**A target band gap: choosing among crystals that contain gallium**

Suppose we need a band gap of 1.406 eV, within 0.070 eV, and have 10 crystals that contain gallium to choose from. Using revTPSS in VASP 6.6.1, we calculate the band gap of one candidate after another. The structures used here come from an earlier relaxation with PBEsol, a different method. For guidance we use the mean atomic mass, which is known for all candidates:

| candidate | mean atomic mass (u) |
|---|---|
| AlGa2InS6 (R3) | 47 |
| VGaS4 (Cmcm) | 41 |
| ScGaN2 (R-3m) | 36 |
| Al2GaInS6 (R3) | 43 |
| Sc2GaInSe6 (P-6m2) | 75 |
| AlGa3In2N6 (Cm) | 46 |
| Ga3InAs4 (P-43m) | 78 |
| GaInO3 (R3c) | 47 |
| Ga2InAsP2 (Imm2) | 65 |
| GaAlN2 (P3m1) | 31 |

Among crystals that contain gallium, a higher mean atomic mass mostly goes with a smaller band gap, according to earlier results. This helps us choose. The first candidate is AlGa3In2N6, with a band gap of 0.937 eV. The result is below the target, so we move to a lower mean atomic mass. The crystal ScGaN2, at 36 u, gives 1.446 eV. That matches 1.406 eV closely enough, and we have found our crystal.